**On the pressure at which In4BiSb3 (I4mm) attains a prescribed lattice parameter c**

We seek the pressure at which In4BiSb3 (I4mm) attains a lattice parameter c of 9.947 Å, within 0.020 Å, using r2SCAN-L calculations in VASP. Calculations are, however, available only at 0, 0.5, 1, 1.5 and 2 GPa, so the answer must be drawn from these settings alone.

Starting at 0 GPa, one obtains 10.219 Å.

Because pressure usually shortens the lattice parameters, a value that is too high indicates which side of the range to explore. The next run, at 1 GPa, yields 9.952 Å. With the target met to within the tolerance, nothing further is required.